Which of 11 cadmium-doped crystals has a change in volume per atom of 1.44 %, to within 0.09 %, is determined by calculating one candidate after another with r2SCAN in VASP 6.6.1.

Values of distance to the site's neighbours from earlier calculations are given below for all candidates.

| candidate | crystal structure | defect | mean distance to neighbours (Å) |
|---|---|---|---|
| InAu2Bi | P-6m2 | Cd-doped, cell of 32 atoms | 2.919 |
| Al4Sb3As | Amm2 | Cd-doped, cell of 32 atoms | 2.751 |
| AlAs | rock salt | Cd-doped, cell of 32 atoms | 2.760 |
| AlInSbAs | P3m1 | Cd-doped, cell of 36 atoms | 2.672 |
| AlNi7 | Fm-3m | Cd-doped, cell of 32 atoms | 2.560 |
| LaMgNi4 | F-43m | Cd-doped, cell of 24 atoms | 2.983 |
| Ti3In | P6_3/mmc | Cd-doped, cell of 24 atoms | 2.946 |
| Al2Ga3InP6 | Pmm2 | Cd-doped, cell of 24 atoms | 2.530 |
| GaAlAs2 | R3m | Cd-doped, cell of 28 atoms | 2.598 |
| Sc3AlN4 | R-3m | Cd-doped, cell of 32 atoms | 2.285 |
| Zn4HgTe5 | I-4 | Cd-doped, cell of 40 atoms | 2.822 |

In earlier results for cadmium-doped crystals, the distance to the site's neighbours and the change in volume per atom mostly change in opposite directions. This relation, limited to cadmium-doped crystals, served as a guide in the search.

The search is started with Cd-doped AlInSbAs, which gives −0.84 %. With the result below the target, Cd-doped Sc3AlN4 is selected next for its smaller distance to the site's neighbours of 2.285 Å. This yields 2.98 %. With the result above the target, Cd-doped AlNi7 is selected next for its larger distance to the site's neighbours of 2.560 Å. This yields 1.90 %. A crystal with a larger distance to the site's neighbours is required because the result lies above the target. Cd-doped GaAlAs2, with a distance to the site's neighbours of 2.598 Å, is calculated next and gives 1.43 %. This is within the tolerance of the target, 1.44 %, and this crystal is therefore identified as the one sought. The search ended after four runs.